InSe (P-6m2): reaching a target band gap by varying the biaxial strain in the (0001) plane

Search for InSe (P-6m2): at what biaxial strain in the (0001) plane is the band gap equal to 1.059 eV, within 0.040 eV? Each run is an r2SCAN+D4 calculation in VASP. The crystal structures come from an earlier relaxation with r2SCAN+D3(BJ). Runs are available only at -1.2, 0, +1.2 and +2.4 %.

Run 1 at 0 % gives 0.821 eV. The value is below the target. With one run the direction is not known, so the second run is at +2.4 %. Result: 0.351 eV. A straight line through the two latest runs meets the target at about -1.2 %. At -1.2 %, the nearest setting, the run gives 1.059 eV. This meets the target of 1.059 eV. No further runs.